### Selection from crystals that contain lanthanum by maximum zone-centre phonon frequency without LO shift

Among 12 crystals that contain lanthanum, the aim is a maximum zone-centre phonon frequency without LO shift of 729 cm⁻¹ (tolerance 20 cm⁻¹). Candidates are calculated one by one using PET-OMat-S in UPET. The table lists the mean nearest-neighbour distance for every candidate, taken from previous calculations.

| candidate | mean nearest-neighbour distance (Å) |
|---|---|
| LaYAl2Si2 (Imm2) | 2.6807 |
| La2CdP2Te (P-6m2) | 2.7356 |
| LaLuAl2O6 (I-42m) | 2.0020 |
| La2GaIn (P4/mmm) | 3.3207 |
| Ba2LaVO6 (I4/m) | 2.1549 |
| La2TaNbN4 (P-6m2) | 2.3275 |
| LaMg2Co9 (R-3m) | 2.5148 |
| NaLaNi4Si2 (P-6m2) | 2.4815 |
| LaMgNi2S6 (Fm-3m) | 2.4432 |
| LaRu2BiO6 (P4/mmm) | 2.1511 |
| LaRuBi2O6 (R3) | 2.1695 |
| LaGe2 (P6/mmm) | 2.8384 |

Guided by earlier results for crystals that contain lanthanum, in which the maximum zone-centre phonon frequency without LO shift is mostly lower where the mean nearest-neighbour distance is larger, the search proceeds accordingly. Starting with La2TaNbN4, we obtain a maximum zone-centre phonon frequency without LO shift of 657 cm⁻¹. Since the value lies below the target, we choose LaRuBi2O6, a crystal with a smaller mean nearest-neighbour distance (2.1695 Å). It returns 561 cm⁻¹. LaRuBi2O6 departs from the rule of thumb, as its result lies further from the target. Factors beyond mean nearest-neighbour distance play a role. Since the value lies below the target, we choose LaLuAl2O6, a crystal with a smaller mean nearest-neighbour distance (2.0020 Å). It returns 743 cm⁻¹. With the target of 729 cm⁻¹ met, this crystal is the one sought, found after three runs.